Which pressure gives CsRbPtCl6 (F-43m) a lattice parameter a of 10.055 Å, to within 0.040 Å? PET-OMat-S runs in UPET settle this. Runs are possible only at the following settings: 0, 1.5, 3, 4.5 and 6 GPa.

At 0 GPa the first run gives 10.413 Å. So far the value is too high, and pressure usually shortens the lattice parameters. Hence the next run uses 1.5 GPa. Result: 10.037 Å.

This matches the target of 10.055 Å within the tolerance, so the search ends after two runs. For exactly 10.055 Å, interpolation between runs gives about 1.43 GPa.